Finding the strain along [001] under uniaxial stress that gives In2Au (antifluorite) a target uniaxial stress

Using the unnamed code at the PBEsol level, we searched for the strain along [001] under uniaxial stress giving In2Au (antifluorite) a uniaxial stress of 0.26 GPa, within 0.03 GPa. Calculations can only be run at the following settings: -1, -0.5, +0.5 and +1 %.

We started at -0.5 %, which gives -0.12 GPa. Because more stretching needs more tensile stress, a result that is too low calls for a move towards +0.5 %. That run gives 0.11 GPa. Linearly, the target should lie near +1.15 %. The closest setting available is +1 %, and it gives 0.27 GPa. That meets the tolerance, and the search finishes after three runs.

For reference, the table below gives every run in the order it was made.

| strain (%) | uniaxial stress (GPa) |
|---|---|
| -0.5 | -0.12 |
| 0.5 | 0.11 |
| 1 | 0.27 |